The task is to identify which of 16 crystals that contain tin has a Debye temperature of 287.2 K, within 7.0 K. The Debye temperature is calculated for one candidate at a time with r2SCAN in GPAW. The table below lists the mean nearest-neighbour distance of each candidate, as known from earlier calculations.

| candidate | mean nearest-neighbour distance (Å) |
|---|---|
| CsSnCl3 (cubic perovskite) | 3.014 |
| KSnSb (P6_3mc) | 3.124 |
| In2CdSnAs4 (I-42m) | 2.629 |
| CaSn3 (Cu3Au type) | 3.350 |
| GeSn (rock salt) | 2.864 |
| SnTe (rock salt) | 3.181 |
| In2CdSnAs2P2 (Fmm2) | 2.567 |
| CsSnBr3 (cubic perovskite) | 3.162 |
| ZnBeGeSnP4 (I-4) | 2.287 |
| NaSnP (P6_3mc) | 2.722 |
| GeSnSe2 (P4/mmm) | 2.912 |
| Mg2Sn (antifluorite) | 2.926 |
| Zn2GeSnAs4 (I-4) | 2.468 |
| NaSnSb (P6_3mc) | 3.027 |
| MgCuSn (half-Heusler) | 2.677 |
| ZnSnAs2 (I-42d) | 2.501 |

For crystals that contain tin, earlier results indicate that the Debye temperature is mostly lower where the mean nearest-neighbour distance is larger. This trend is used to select the next candidate. For KSnSb, the first candidate, the calculated Debye temperature is 188.5 K. With the result too low, a candidate with a smaller mean nearest-neighbour distance is selected, namely NaSnP at 2.722 Å. It yields 271.1 K. The linear estimate based on the last two results corresponds to a mean nearest-neighbour distance of approximately 2.644 Å. The next candidate is therefore In2CdSnAs4, with 2.629 Å, which gives 242.0 K. The value for In2CdSnAs4 departs from the target in the direction opposite to that expected. Factors other than the mean nearest-neighbour distance are therefore involved. The search is continued. Since the result falls short of the target, the next candidate should have a smaller mean nearest-neighbour distance. This is Zn2GeSnAs4 (2.468 Å), which gives 311.6 K. Using a linear estimate from the last two results, the target corresponds to a mean nearest-neighbour distance of about 2.524 Å. ZnSnAs2 is closest with 2.501 Å, and its calculation yields 289.8 K. This is the crystal that was sought, and the search ends.